# A wanted band gap for WSeS (P-6m2) by adjusting the pressure

At which pressure does the band gap of WSeS (P-6m2) reach 0.65 eV, within 0.01 eV? Runs with r2SCAN+rVV10+SOC in the unnamed plane-wave code answer this. Only the settings 0, 1.5, 3 and 4.5 GPa are available for calculation, and no values in between can be run.

First, 0 GPa: the run gives 0.75 eV. The opening run, at the extreme setting, gave a value above the target. That leaves settings on a single side, and 3 GPa came next, with a result of 0.57 eV.

The last two runs, joined by a straight line, point to about 1.7 GPa. At 1.5 GPa, the nearest available setting, the result is 0.65 eV. This is within the tolerance. The search is complete after three runs.

All runs are collected in the following table in the order they were carried out.

```
pressure (GPa)	band gap (eV)
0	0.75
3	0.57
1.5	0.65
```